Searching crystals of space group I-4m2 that contain nitrogen for a chosen volume per atom

This search goes through 15 crystals of space group I-4m2 that contain nitrogen to find one with a volume per atom of 8.1 Å³, within 0.2 Å³. The volume per atom is calculated with PET-OMAD-S in UPET, one candidate at a time.

The following table shows the mean atomic mass of each candidate, known in advance.

| candidate | mean atomic mass (u) |
|---|---|
| La3Mo2N3O4 | 60 |
| B3PN2 | 15 |
| AlGa2N3 | 35 |
| Al2InN3 | 35 |
| YSc2GaN4 | 38 |
| La3Ta2N3O4 | 74 |
| AlCu2IN2 | 51 |
| YScAl2Ga4N8 | 36 |
| B3AsN2 | 23 |
| YSc2BN4 | 31 |
| YSc2InN4 | 44 |
| YSc2AlN4 | 33 |
| Ga3BiN2 | 74 |
| Ga5SbN4 | 53 |
| RuMoN | 70 |

Since earlier results for crystals of space group I-4m2 that contain nitrogen show that a higher mean atomic mass mostly comes with a larger volume per atom, the mean atomic mass gives us a hint about where to look.

We begin with RuMoN. Its calculated volume per atom is 11.5 Å³.

The value lies above the target. A crystal with a lower mean atomic mass is therefore next: YSc2GaN4, whose mean atomic mass is 38 u. It gives 11.7 Å³.

This time the rule of thumb did not hold: YSc2GaN4 took us further from the target. Clearly the mean atomic mass is not the only factor, so we go on. Because the result is too high, we choose B3AsN2, whose mean atomic mass of 23 u is lower. Its result is 8.1 Å³.

This is the crystal we were looking for, so the search is finished.